# Searching among crystals of space group P-3m1 for a prescribed formation energy

We seek, among 9 crystals of space group P-3m1, a crystal with a formation energy of -2.2453 eV/atom to within 0.0700 eV/atom. Each candidate is calculated in turn with PBE+D3(BJ), using SIESTA.

The mean atomic mass is already known for every candidate and is listed in the table below.

```
candidate   mean atomic mass (u)
Ga2TeSe                     86.5
BaSr2Sn3O9                  54.2
GaInS2                      62.2
Li2CuBr3                    52.9
Ba2SrSn3O9                  57.5
CuAg2Br3                    86.5
Na2CuBr3                    58.2
Ga4TeSe3                    80.4
In4Se3S                     91.0
```

Previous calculations on crystals of space group P-3m1 indicate that the formation energy is mostly higher where the mean atomic mass is higher. This relation, limited to crystals of space group P-3m1, is used to choose the next candidate.

1. We begin with In4Se3S, for which the calculation gives -0.5345 eV/atom.
2. Since the result exceeds the target, we turn to a lower mean atomic mass and take BaSr2Sn3O9, with 54.2 u, which gives -2.2646 eV/atom.

The value lies within the tolerance, so this is the crystal the search was meant to find.